The question is at which biaxial strain in the (100) plane the volume per atom of SiO2 (P4_12_12) reaches 15.6 Å³, within 0.1 Å³. I approached it with PBEsol calculations in VASP 6.6.1. Please keep in mind that only -1, 0, +1 and +2 % can be computed. Intermediate settings are not accessible.

At 0 %, the calculation gives 14.9 Å³. Because stretching a crystal usually gives it more volume, and the current value is too low, the appropriate next step is +1 %. The run there gives 15.3 Å³.

Linearly, the target would be reached at about +1.7 %. The nearest setting available is +2 %, and it yields 15.6 Å³. That is close enough to the target of 15.6 Å³, and the search concludes after three runs.